Which of the crystals that contain hafnium reaches the wanted mean nearest-neighbour distance

The aim is to find, among 11 crystals that contain hafnium, one with a mean nearest-neighbour distance of 2.197 Å, within 0.030 Å. Candidates are calculated one after another with MACE-MPA-0 in MACE.

The mean atomic mass is already known for every candidate:

```
candidate    structure  mean atomic mass (u)
LuYZr2Hf4         Pmm2                 145.0
HfTiV2O8          Cmm2                  38.0
ZrHfN2            P3m1                  74.4
HfSi         rock salt                 103.3
HfWSe8            P422                  99.4
HfGeO3            Amm2                  59.8
ZrHfV2Si4         Pmm2                  60.5
Zr3HfO8          Pm-3m                  48.3
HfSi4Ge3O16         P1                  31.9
Li2HfO3           Immm                  40.1
HfTi4Nb2N7         R3m                  46.7
```

Among crystals that contain hafnium, a higher mean atomic mass mostly goes with a larger mean nearest-neighbour distance, according to earlier results. The search uses this as a guide.

Li2HfO3 is calculated first. The result is 2.091 Å. The value lies below the target, so the next candidate needs a higher mean atomic mass. HfTi4Nb2N7, with 46.7 u, gives 2.154 Å. Since the value is too low, Zr3HfO8 is chosen next for its higher mean atomic mass, 48.3 u. It gives 2.214 Å. That matches the target of 2.197 Å, so this is the crystal sought. The search stops here.